Task: find the biaxial strain in the (0001) plane at which the volume per atom of Si3Ge2 (R3m) reaches 21.232 Å³, within 0.080 Å³. Calculations with PBE in Quantum ESPRESSO 7.5 answer this. Runs are possible only at -2.4, -1.2, 0, +1.2 and +2.4 %.

Starting at +1.2 % yields 22.076 Å³. So far the result is too high, and stretching a crystal usually gives it more volume. That points to 0 %, which gives 21.647 Å³. From the last two runs, a linear estimate gives roughly -1.2 %. -1.2 % is the nearest setting on offer, and it yields 21.228 Å³. That is within the tolerance of the target, so the search ends.

Listed here in chronological order are all the runs just described.

```
strain (%)  volume per atom (Å³)
1.2                       22.076
0                         21.647
-1.2                      21.228
```